Finding the biaxial strain in the (001) plane at which PtS (P4_2/mmc) reaches the wanted band gap

At what biaxial strain in the (001) plane does the band gap of PtS (P4_2/mmc) come to 0.522 eV, within 0.004 eV? The runs below, done with PBEsol in Quantum ESPRESSO, answer this. Keep in mind that we can run it at -1.5, -0.75, 0, +0.75 and +1.5 %, and at no other setting.

The first run, at +1.5 %, gave 0.550 eV.

Next comes 0 %, with a result of 0.521 eV. The reason for this choice is that the first run, at an end of the available settings, gave a value that was too high, which leaves only one side open. This result is close enough to 0.522 eV, so no further runs are needed. The search took two runs in total.